Tuning the mean nearest-neighbour distance of MgZnO2 (Pmn2_1) by biaxial strain in the (001) plane

For MgZnO2 (Pmn2_1), the biaxial strain in the (001) plane giving a mean nearest-neighbour distance of 1.9729 Å, within 0.0009 Å, is located through rigid-ion Morse calculations in LAMMPS 22 Jul 2025. Runs are possible only at -2, -1, 0, +1 and +2 %.

Run 1 is at 0 %: 1.9657 Å.
Stretching a crystal usually moves its atoms apart. As the value is too low, +2 % is the next setting to try. It gives 1.9728 Å.
With this result inside the tolerance, the search ends. It took two runs.